Which of 10 crystals of three elements has a maximum zone-centre phonon frequency without LO shift of 424.47 cm⁻¹, within 20.00 cm⁻¹? The maximum zone-centre phonon frequency without LO shift is calculated with LDA in VASP 6.6.1, one candidate at a time. For each candidate, the bulk modulus is known from earlier calculations:

```json
[
  {"candidate": "YAl3O6", "structure": "R3", "bulk modulus (GPa)": 210.4},
  {"candidate": "Al2PN", "structure": "P-4m2", "bulk modulus (GPa)": 129.5},
  {"candidate": "Ca2MgO3", "structure": "P-3m1", "bulk modulus (GPa)": 140.2},
  {"candidate": "Ca2AsI", "structure": "R-3m", "bulk modulus (GPa)": 38.1},
  {"candidate": "NaYS2", "structure": "R-3m", "bulk modulus (GPa)": 53.5},
  {"candidate": "TiGeO3", "structure": "cubic perovskite", "bulk modulus (GPa)": 210.9},
  {"candidate": "CuScO2", "structure": "P6_3/mmc", "bulk modulus (GPa)": 161.8},
  {"candidate": "TiNbMo2", "structure": "Heusler", "bulk modulus (GPa)": 219.4},
  {"candidate": "Li2AlAg", "structure": "Heusler", "bulk modulus (GPa)": 56.1},
  {"candidate": "TiSi3C4", "structure": "P3m1", "bulk modulus (GPa)": 211.0}
]
```

The candidates are crystals of three elements. Earlier results for crystals of three elements indicate that a higher bulk modulus mostly comes with a higher maximum zone-centre phonon frequency without LO shift, and this guides which candidate is tried.

Starting with TiSi3C4, the calculated maximum zone-centre phonon frequency without LO shift is 863.97 cm⁻¹. Above target, so a lower bulk modulus is needed. NaYS2, at 53.5 GPa, gives 277.83 cm⁻¹. Below target, so a higher bulk modulus is needed. Al2PN, at 129.5 GPa, gives 545.96 cm⁻¹. This is too high, so a crystal with a lower bulk modulus is next: Li2AlAg, with 56.1 GPa. It gives 423.34 cm⁻¹. This matches the target of 424.47 cm⁻¹ within the tolerance, so the crystal is the one looked for.